Worked exercise: using PBEsol in SIESTA, determine the biaxial strain in the (010) plane for which the density of Ag2AuSn (Pmm2) equals 11.817 g/cm³ to within 0.020 g/cm³. We are restricted to the settings -1.6, -0.8, 0, +0.8 and +1.6 %, since runs are possible at these and at no others.

Starting at 0 %, the result is 11.731 g/cm³. It is known that stretching a crystal usually lowers its density. With the present result too low, that points us towards -0.8 %, and the calculation there gives 11.826 g/cm³. We are within the tolerance, so the search is complete.